For ScInSi2O7 (C2), the pressure is varied until the lattice parameter c equals 4.637 Å within 0.006 Å. Each run is a SevenNet-0 calculation in SevenNet. Calculations can be carried out for 0, 3, 6 and 12 GPa only, and at no other setting.

At 3 GPa, the first result is 4.716 Å.

The current value is too high. Since pressure usually shortens the lattice parameters, the next run uses 6 GPa. It gives 4.686 Å.

By a linear estimate, the target lies at about 10.9 GPa. Running at the nearest available setting, 12 GPa, gives 4.635 Å.

The target of 4.637 Å is met within tolerance, and the search stops here.